Which of 12 silicon-doped crystals has a substitution energy of 3.69 eV, to within 0.10 eV? To answer this, the substitution energy is calculated candidate by candidate with PBEsol, using VASP.

The table below gives, for each candidate, the change in volume per atom obtained in earlier calculations.

| candidate | crystal structure | defect | change in volume (%) |
|---|---|---|---|
| Al2Pt | antifluorite | Si-doped, cell of 24 atoms | -0.7 |
| HfAl3 | I4/mmm | Si-doped, cell of 32 atoms | -0.5 |
| Sc3AlN4 | I4/mmm | Si-doped, cell of 32 atoms | 0.2 |
| Ga6SbAs5 | R3 | Si-doped, cell of 24 atoms | 0.1 |
| Al2GaSb3 | P3m1 | Si-doped, cell of 24 atoms | -2.2 |
| In2Au | antifluorite | Si-doped, cell of 24 atoms | -1.4 |
| Al5GaN6 | P3m1 | Si-doped, cell of 48 atoms | 3.3 |
| Ta4NbC5 | R-3m | Si-doped, cell of 40 atoms | 2.5 |
| Al4CuPt | I422 | Si-doped, cell of 24 atoms | -0.5 |
| AlGaIn4As2P4 | C222 | Si-doped, cell of 24 atoms | -0.3 |
| Sc3InN4 | P4/mmm | Si-doped, cell of 32 atoms | -2.6 |
| InAs | zinc blende | Si-doped, cell of 32 atoms | -0.3 |

For silicon-doped crystals, earlier results indicate that a larger change in volume per atom mostly comes with a higher substitution energy, so the next candidate is picked accordingly.

We begin with Si-doped Al2GaSb3, and the calculation gives 0.88 eV. To raise the value toward the target, a crystal with a larger change in volume per atom is chosen next: Si-doped Sc3AlN4, at 0.2 %, which gives 1.51 eV. Because the last result is too low, we move to Si-doped Ta4NbC5, whose change in volume per atom of 2.5 % is larger. The calculation yields 3.63 eV. This crystal thus meets the target within the tolerance, which concludes the search after three runs.